A crystal of the required effective hole mass among crystals of space group Cm

Out of 10 crystals of space group Cm, the aim was to find one with an effective hole mass of 0.163 mₑ, allowing 0.040 mₑ. Candidates were calculated one after another with PBE in GPAW 26.7.0. Before these calculations, the crystal structures had been relaxed with PBEsol. Each candidate's band gap had been calculated earlier. The values were as follows.

| candidate | band gap (eV) |
|---|---|
| ZnCd3HgSe5 | 0.317 |
| Al3InSbAs3 | 0.676 |
| Mg2ZnHgS4 | 1.589 |
| Mg5HgTe3Se2S | 1.437 |
| AlGa2AsP2 | 1.485 |
| HfSiC2 | 0.824 |
| AlIn3O6 | 1.200 |
| Mg3Zn6Cd3Se8S4 | 1.250 |
| Ga3In3As2P4 | 0.428 |
| Al2In3SbAs4 | 0.337 |

Among crystals of space group Cm, earlier results showed that the effective hole mass was mostly larger where the band gap was larger. The search followed this trend. For the first candidate, HfSiC2, the calculation gave 1.099 mₑ. Being too high, the result led to the choice of ZnCd3HgSe5, a crystal with a smaller band gap of 0.317 eV, which yielded 0.109 mₑ. Treating the last two results as lying on a straight line suggested a band gap of about 0.345 eV, so Al2In3SbAs4, with 0.337 eV, was calculated next, yielding 0.077 mₑ. The calculation for Al2In3SbAs4 moved the result away from the target. The rule of thumb had not held here, so band gap could not be the whole story, and we went on. Since the value was below the target, the search moved to a larger band gap with Ga3In3As2P4, at 0.428 eV, which gave 0.118 mₑ. According to a straight line through the two latest points, the target corresponded to a band gap near 0.528 eV. We chose Al3InSbAs3, whose band gap of 0.676 eV came closest, and obtained 0.164 mₑ. The value was close enough to 0.163 mₑ, and the search stopped with this crystal.